The pressure is varied until the lattice parameter c of Si3Ge3Sn2 (P3m1) comes to 13.081 Å, within 0.020 Å. The runs use LDA in CP2K. The search is limited to the settings 0, 2, 4 and 8 GPa, since runs are possible there and nowhere else.

Starting at 0 GPa, the calculation gives 13.284 Å.

The current result is too high, and pressure usually shortens the lattice parameters. The search therefore continues with 4 GPa, which gives 13.092 Å. That lies within the tolerance around the target of 13.081 Å. The search stops here.